It is to be determined at which strain along [110] under uniaxial stress the minimum direct gap of ZnS (zinc blende) reaches 1.949 eV, within 0.007 eV. This is answered by calculations with PBEsol in VASP. The available settings are limited to 0, +1, +2 and +3 %, and no runs are possible at other values.

At 0 %, a value of 2.087 eV is obtained in the first run. Because the first run was placed at the end of the available range and its value was too high, the search is restricted to the settings on one side. The next run uses +2 %, and 1.997 eV is obtained.

A linear estimate places the target at about +3.1 %. Since +3 % is the nearest setting available, the next run is made there, with a result of 1.953 eV. The search therefore ends, the target of 1.949 eV having been reached within the tolerance after three runs.